Our aim is a crystal with a density of states near the Fermi level of 0.53 states/eV per atom, within 0.04 states/eV per atom, among 10 crystals that contain iron. We calculate candidates one after the other with PBEsol in VASP 6.6.1. Earlier calculations give the mean nearest-neighbour distance for each candidate, as the table lists.

```
candidate    structure  mean nearest-neighbour distance (Å)
Mg2MnFeO6       P4/mmm                                 1.98
FeCo2Pd         P4/mmm                                 2.55
FeN        zinc blende                                 1.81
FeNi2Ir3          P3m1                                 2.50
TiTaFe2        Heusler                                 2.57
FeCuB8            C2/m                                 1.76
MnFePdPt          P4mm                                 2.64
Fe2Ni3Au3         Pmmm                                 2.60
Mn4Fe3Pt          Pmmm                                 2.37
Fe2MoB4           Immm                                 1.93
```

Among crystals that contain iron, a larger mean nearest-neighbour distance mostly goes with a higher density of states near the Fermi level, according to earlier results. The search uses this to pick candidates. First we calculate FeNi2Ir3 and obtain 1.47 states/eV per atom. The last value lies above the target, so the next candidate needs a smaller mean nearest-neighbour distance. We choose FeCuB8 (1.76 Å), which gives 0.21 states/eV per atom. A linear estimate from the last two results suggests a mean nearest-neighbour distance of roughly 1.95 Å. The closest remaining candidate is Fe2MoB4, with 1.93 Å, whose calculation yielded 0.53 states/eV per atom. This crystal is the one the search looks for, so it ends here.